# Finding the pressure that gives Ni2CuSn (F-43m) the lattice parameter a we want

To find the pressure at which the lattice parameter a of Ni2CuSn (F-43m) comes to 5.9585 Å (within 0.0050 Å), I did a series of PET-OMat-S calculations with UPET. For the setting itself, the options are limited to 0, 2, 4, 6 and 8 GPa.

The first run, at 4 GPa, gave 5.9322 Å. With the current value too low, and given that pressure usually shortens the lattice parameters, the sensible next step was 0 GPa. It produced 5.9829 Å.

Drawing a straight line through the last two results puts the target near 1.9 GPa, so I went to the closest setting, 2 GPa, and got 5.9567 Å. The target is met at 2 GPa, with 5.9567 Å, and the search took three runs.